We vary the biaxial strain in the (100) plane for YScIn2N4 (Cm). The goal is an in-plane stress of 6.669 GPa, within 0.700 GPa. The calculations use PBE in VASP. Settings in between cannot be run. The allowed settings are -2, -1, +1 and +2 %.

The first run is at -1 %. It gives -3.756 GPa. So far the result is too low. Since more stretching needs more tensile stress, we move to +2 %. The result is 6.651 GPa. The result agrees with 6.669 GPa within the tolerance. The search ends after two runs.